Finding a crystal of the required lattice parameter a among crystals of space group P422

Which of these 11 crystals of space group P422 comes to a lattice parameter a of 6.688 Å within 0.060 Å? Candidates are taken one at a time, with PBEsol calculations in Quantum ESPRESSO. Below, for each candidate, is its mean atomic mass, which is known beforehand.

| candidate | mean atomic mass (u) |
|---|---|
| HfTi2NbO8 | 41.26 |
| TaNbSe8 | 90.56 |
| TiWTe8 | 125.25 |
| Cs3KAg4F12 | 54.86 |
| ZrHfTi2O8 | 41.12 |
| LiAuRh2Pb8 | 172.28 |
| TaNbTe8 | 129.47 |
| In8NiCuAg2 | 104.71 |
| HfNbGe2O8 | 45.39 |
| Nb8Ni2SiSn | 83.95 |
| CsK3Ag4F12 | 45.48 |

Earlier results for crystals of space group P422 show that those with a higher mean atomic mass mostly have a larger lattice parameter a, which guides the choice here.

The first candidate is CsK3Ag4F12, and its lattice parameter a comes out as 6.145 Å. Below target, hence a candidate with a higher mean atomic mass: Nb8Ni2SiSn, with 83.95 u, giving 6.255 Å. Too low. Moving to a higher mean atomic mass, we try In8NiCuAg2 (104.71 u), which gives 6.665 Å. That matches the target of 6.688 Å. Search closed after three runs.